Goal: a surface energy of 0.638 J/m² (within 0.001 J/m²) for SrTe (rock salt), to be reached by adjusting the thickness of a film with (110) faces. All runs used PBEsol in GPAW. Only the settings 4.7, 9.4, 14 and 18.7 Å were available for runs.

First run at 18.7 Å: 0.641 J/m². The first run had used a setting at one end of the range, and its result was too high. Only settings on one side were left, so 9.4 Å came next. It gave 0.623 J/m². The target lay between the results at 9.4 Å and 18.7 Å, so the next run was at 14 Å, between them. It gave 0.638 J/m². This result was close enough to the target of 0.638 J/m², within the tolerance, and the search was finished.